## Worked example: searching crystals that contain oxygen for a target density

Let us find, among 9 crystals that contain oxygen, one whose density is 1.41 g/cm³ within 0.08 g/cm³. We calculate the candidates one by one with PBE+U in the unnamed code.

To guide the choice, we use the mean atomic mass, which is known for all candidates:

| candidate | mean atomic mass (u) |
|---|---|
| SrCeO3 (P3m1) | 55.1 |
| GaInCu2O4 (P-3m1) | 47.0 |
| Li2ZrWO6 (P4/m) | 38.5 |
| Mg2ZrTiO6 (I4/m) | 28.4 |
| Mg7ZnO8 (Cmmm) | 22.7 |
| Li2ZnSeO (P4/mmm) | 34.8 |
| AlInCu2O4 (P-3m1) | 41.6 |
| Li2O (Pn-3m) | 10.0 |
| Ti3GeO8 (P4/mmm) | 28.7 |

For crystals that contain oxygen, earlier results show the mean atomic mass and the density mostly rising together, so a higher mean atomic mass suggests a higher density. That guides our choice.

1. Our first calculation is for Mg2ZrTiO6, and it gives a density of 4.03 g/cm³.
2. Too high a result points to a lower mean atomic mass, and Li2O, at 10.0 u, is calculated next, yielding 1.37 g/cm³.

The result is close enough, so the search can stop here with this crystal.